Calculations with r2SCAN in VASP are used to find the pressure that brings the lattice parameter a of Mg2C3 (Pnnm) to 5.229 Å, within 0.005 Å. Calculations are available only at the following settings: 0, 3, 6 and 12 GPa.

The first run, at 0 GPa, gives 5.259 Å. The result is too high, and because pressure usually shortens the lattice parameters, the next setting is 6 GPa. It yields 5.201 Å. A straight line through the last two runs reaches the target at about 3.1 GPa. The nearest available setting, 3 GPa, gives 5.228 Å. The value falls inside the tolerance around the target, 5.229 Å, and the search ends.